Finding the share of In replaced by Ga at which In2O3 (R-3c) has the lattice parameter a we want

Take In2O3 (R-3c). We change its share of In replaced by Ga until the lattice parameter a is 5.6169 Å, within 0.0300 Å. The calculations are PBE, done in SIESTA. There are runs at 0, 25, 50, 75 and 100 %. Those are the only settings we can use.

First try: 25 %. That gives 5.4973 Å.

The value is below the target. We do not yet know the direction, so the next run is at 50 %. That gives 5.3663 Å.

From a straight line through the last two runs, the target sits at roughly 2 %. Running at 0 %, the closest option, gives 5.6270 Å.

This is close enough to 5.6169 Å. We are done, after three runs.